## Adjusting the share of Cd replaced by Zn to set the volume per atom of CdCN2 (R-3m)

To determine at which share of Cd replaced by Zn the volume per atom of CdCN2 (R-3m) comes to 12.86 Å³ (within 0.10 Å³), we performed a series of MS-B86bl calculations with VASP. Runs can be carried out only at 0, 33.3, 66.7 and 100 %, with no intermediate settings.

Starting at 100 %, we obtain 11.02 Å³. With the first run placed at one end of the range of settings and its result too low, all remaining candidates lie on a single side. Among them, 33.3 % comes next, and it gives 12.81 Å³. With this result inside the tolerance, the search stops, having taken two runs in total.